Question: which of 17 films with (11-20) faces has a surface energy of 2.09 J/m², within 0.07 J/m²? The surface energy is calculated one candidate at a time with PET-MAD-S 1.6 in UPET. Each candidate's mean nearest-neighbour distance is already known from earlier calculations, as listed below.

| candidate | crystal structure | film | mean nearest-neighbour distance (Å) |
|---|---|---|---|
| TiSiC2(11-20) | R3m | 9.6 Å | 1.8881 |
| MoSi3C4(11-20) | P3m1 | 6.2 Å | 1.8308 |
| AlGaIn2N4(11-20) | R3m | 5.0 Å | 1.9329 |
| InTlS2(11-20) | R-3m | 7.7 Å | 2.6501 |
| In3AsPN(11-20) | P3m1 | 7.9 Å | 2.3354 |
| Sr2IBrCl2(11-20) | R3m | 4.8 Å | 2.9064 |
| AlGaInSb3(11-20) | P3m1 | 6.6 Å | 2.6770 |
| Al2BAs3(11-20) | P3m1 | 9.5 Å | 2.2416 |
| Al2SbAs(11-20) | P3m1 | 12.5 Å | 2.4977 |
| LiBiO3(11-20) | R-3c | 10.9 Å | 1.9449 |
| ScAlN2(11-20) | P3m1 | 10.0 Å | 1.9032 |
| Ge3C(11-20) | P3m1 | 5.4 Å | 2.0776 |
| Nb2CN(11-20) | P3m1 | 8.3 Å | 2.0220 |
| Pb3SeS2(11-20) | P-3m1 | 8.4 Å | 2.7555 |
| In2SbAs(11-20) | R3m | 4.4 Å | 2.6510 |
| LiSbTe2(11-20) | P-3m1 | 4.3 Å | 2.7119 |
| YScAlN3(11-20) | P3m1 | 9.6 Å | 2.0460 |

The choice of candidates follows a trend seen earlier for films with (11-20) faces. Those with a larger mean nearest-neighbour distance mostly have a lower surface energy. Run 1, Ge3C(11-20): 0.71 J/m². Too low. MoSi3C4(11-20), whose mean nearest-neighbour distance is 1.8308 Å, is smaller in mean nearest-neighbour distance and gives 2.44 J/m². Linear estimate: target near mean nearest-neighbour distance 1.8807 Å. TiSiC2(11-20), at 1.8881 Å, is closest among those left and gives 2.05 J/m². That is within the tolerance around the target of 2.09 J/m², so this crystal is the answer. The search took three runs.